Question: at which pressure does the density of HfTi3Se8 (C2/m) reach 6.22 g/cm³, within 0.01 g/cm³? Answered by calculations with PBEsol in VASP 6.6.1. Only the following settings are open for runs: 0, 0.5, 1, 1.5 and 2 GPa.

First run at 0 GPa: 6.13 g/cm³. Current value: too low. Since pressure raises the density, the next setting is 1 GPa. Result: 6.22 g/cm³. That meets the target 6.22 g/cm³ within tolerance. Search stopped after two runs.